Worked example: choosing from crystals that contain germanium by volume per atom

The task is to find, among 15 crystals that contain germanium, a crystal whose volume per atom is 22.2 Å³ within 0.5 Å³. Each candidate is calculated in turn with rev-vdW-DF2, using VASP.

The mean atomic mass of each candidate is already known and is given in the table below.

```
candidate    structure  mean atomic mass (u)
Si6Ge2SnC5         R3m                  35.2
GeBiSbSe4           Cm                 102.8
WSi2GeO8         I-42m                  36.7
GeSe2        CdI2 type                  76.9
GeSnSb8Te14       P2/m                 123.0
CuGe2SnTe5        P3m1                 107.3
Ge2SeS          P2_1/m                  64.1
GeSn3S4             Cm                  69.6
TaSi4Ge2C3        P3m1                  47.5
GeBi2Sb2Se7      P-3m1                 107.2
MgGe3O4           P4mm                  38.3
Ge2SnSb2Se6        R3m                  89.2
ScGeSbTeSe3         Pm                  86.3
Ga2Ge2Te5        P-3m1                 102.5
GeSn3Se8          P2/m                  88.4
```

We are guided by earlier results for crystals that contain germanium: within this group, a higher mean atomic mass mostly goes with a larger volume per atom.

1. The first candidate is CuGe2SnTe5, whose volume per atom comes out at 26.8 Å³.
2. That is too high, so we turn to a crystal with a lower mean atomic mass: ScGeSbTeSe3, whose mean atomic mass is 86.3 u. It gives 26.2 Å³.
3. Since the value is too high, we choose GeSn3S4, with a lower mean atomic mass of 69.6 u, and obtain 24.5 Å³.
4. Drawing a straight line through the two most recent results, we expect the target near a mean atomic mass of 47.0 u. The closest remaining candidate is TaSi4Ge2C3, at 47.5 u, which yields 14.0 Å³.
5. The straight line through the last pair of results reaches the target at a mean atomic mass of about 64.8 u. We therefore take Ge2SeS, whose mean atomic mass is 64.1 u, and find 22.2 Å³.

With this result we have found the crystal sought, and the search ends.